Searching crystals that contain carbon for a given minimum direct gap

The workflow calculates the minimum direct gap of 10 crystals that contain carbon, one at a time. It stops when a result lies within 0.20 eV of 6.42 eV. The calculations use HSE06@PBE in GPAW 26.7.0. PBEsol was used for an earlier relaxation of the crystal structures.

The mean atomic mass of every candidate is already known and is listed below.

| candidate | mean atomic mass (u) |
|---|---|
| Pt2GeCO2 (Pc) | 84.5 |
| SnCO4 (Cc) | 32.5 |
| Sn3CO8 (C2) | 41.3 |
| SiCO4 (P2_1) | 17.3 |
| Ga2CS (R3m) | 45.9 |
| CaCO3 (Pnma) | 20.0 |
| CsBC7 (Amm2) | 25.3 |
| Sn2CO6 (C222) | 38.4 |
| Na2CO3 (C2/m) | 17.7 |
| SrSe2C2N2 (C2/c) | 42.5 |

Earlier results cover crystals that contain carbon. They show that a higher mean atomic mass mostly comes with a smaller minimum direct gap. The workflow uses this to pick candidates. The search starts with Ga2CS. The result is 2.06 eV. The value is too low. SiCO4 is calculated next, because its mean atomic mass of 17.3 u is lower. The result is 8.47 eV. From the two latest results, a linear estimate puts the target at a mean atomic mass of 26.4 u. The next candidate is CsBC7, whose mean atomic mass is 25.3 u. The calculation gives 0.68 eV. The last two results define a straight line in mean atomic mass. This line meets the target near 19.4 u. CaCO3 is nearest to that, at 20.0 u, and gives 6.29 eV. This crystal is the one that was looked for. The search ends here.